The hunt for a set density among crystals of two elements

Which of 12 crystals of two elements has a density of 12.1 g/cm³, within 0.3 g/cm³? Calculations with PBE in VASP, one candidate at a time, can find out. For every candidate, the mean atomic mass is known in advance, as follows.

| candidate | mean atomic mass (u) |
|---|---|
| FeGe (WC type) | 64.24 |
| InSb3 (Cu3Au type) | 120.03 |
| SiGe (R-3m) | 50.36 |
| B5As2 (Fd-3m) | 29.13 |
| Fe2Co3 (P-6m2) | 57.70 |
| Sn3O2 (R-3c) | 77.63 |
| RbGe2 (P4_2/nmc) | 76.91 |
| AlC2 (P4/mmm) | 17.00 |
| VSi2 (Fddd) | 35.70 |
| CuW2 (C2/m) | 143.74 |
| Pt2Te (rutile) | 172.59 |
| La3O2 (I4/mmm) | 89.75 |

Among crystals of two elements, a higher mean atomic mass has mostly gone together with a higher density in earlier results, and that pattern guides the search.

To begin, Fe2Co3 is calculated. Its density is 8.5 g/cm³. Since the value is below the target, InSb3 follows, its mean atomic mass of 120.03 u being higher. It returns 7.2 g/cm³. The rule of thumb fails for InSb3, whose result moves away from the target. Something besides mean atomic mass matters, so more candidates follow. To bring the value up, a crystal with a higher mean atomic mass is chosen: Pt2Te, at 172.59 u. It gives 12.1 g/cm³. This crystal fits, and the search ends here.